The pressure at which InAs (zinc blende) reaches a target change in volume per atom

The aim is to find the pressure that gives InAs (zinc blende) a change in volume per atom of −1.82 %, to within 0.20 %. We run calculations with PBEsol in VASP 6.6.1 to find it. The runs are limited to 1, 2, 3 and 4 GPa.

The first run is at 4 GPa. It gives −6.01 %.
The search started at one end of the range, and the result was too low. That leaves only the settings on one side. I chose 3 GPa for the next run. The result was −4.68 %.
We draw a straight line through the last two results. It meets the target at about 0.8 GPa. So we run at 1 GPa, the closest available setting, and get −1.70 %.
The run at 1 GPa gives −1.70 %. This meets the target of −1.82 %. It took three runs in total.